We search 8 crystals of space group R3 that contain selenium for one whose minimum direct gap equals 0.74 eV within 0.05 eV. Each candidate in turn gets a calculation with r2SCAN+D3(BJ) in the unnamed code.

For each candidate, the formation energy is already known from earlier calculations:

<table>
<tr><th>candidate</th><th>formation energy (eV/atom)</th></tr>
<tr><td>Sn3SeS5</td><td>-0.571</td></tr>
<tr><td>Zn2SiGeSe6</td><td>-0.386</td></tr>
<tr><td>Hf3SeS5</td><td>-1.835</td></tr>
<tr><td>Zr3SeS5</td><td>-1.831</td></tr>
<tr><td>Al3GaIn4Se12</td><td>-0.720</td></tr>
<tr><td>Cd6Se5S</td><td>-0.752</td></tr>
<tr><td>Mg6Se5S</td><td>-1.505</td></tr>
<tr><td>Zn6Se5S</td><td>-0.854</td></tr>
</table>

Earlier results for crystals of space group R3 that contain selenium guide the search. In these crystals, the minimum direct gap is mostly smaller when the formation energy is higher.

The search starts with Cd6Se5S, whose minimum direct gap comes out as 1.21 eV.

A higher formation energy should bring the value down, so we try Zn2SiGeSe6 (-0.386 eV/atom) and find 0.72 eV.

So the search ends here, with the crystal it looks for.